The aim is to find the thickness of a film with (100) faces at which the surface energy of YB4 (P4/mbm) reaches 2.237 J/m², within 0.003 J/m². This is determined from PET-OMat-S calculations in UPET. The available settings are limited to 3.5, 7, 10.5 and 14 Å.

The first run, at 7 Å, gives 2.208 J/m². The value is too low. A single run gives no direction, so a second run follows at 3.5 Å, giving 1.856 J/m².

Reversing direction, the next run is at 14 Å and yields 2.242 J/m². With the target bracketed by 7 Å and 14 Å, the next setting is 10.5 Å. The result is 2.235 J/m². This run is within the tolerance. No further settings are tried.

The table below lists all runs described above in the order they were performed.

| thickness (Å) | surface energy (J/m²) |
|---|---|
| 7 | 2.208 |
| 3.5 | 1.856 |
| 14 | 2.242 |
| 10.5 | 2.235 |